# Choosing the biaxial strain in the (100) plane that gives SnS (Pnma) its target volume per atom

Problem: at which biaxial strain in the (100) plane does the volume per atom of SnS (Pnma) reach 24.500 Å³, to within 0.100 Å³? This is answered by calculations with rev-vdW-DF2 in VASP. Restrict the search to -3, -1.5, 0, +1.5 and +3 %, since these are the only settings at which runs can be carried out.

Run 1 at -3 %: 23.528 Å³. The current result is too low. Given that stretching a crystal usually gives it more volume, 0 % is the sensible next choice, and it yields 24.568 Å³.

That is close enough to the target, so we stop here. By interpolation, the setting for exactly 24.500 Å³ is about -0.20 %.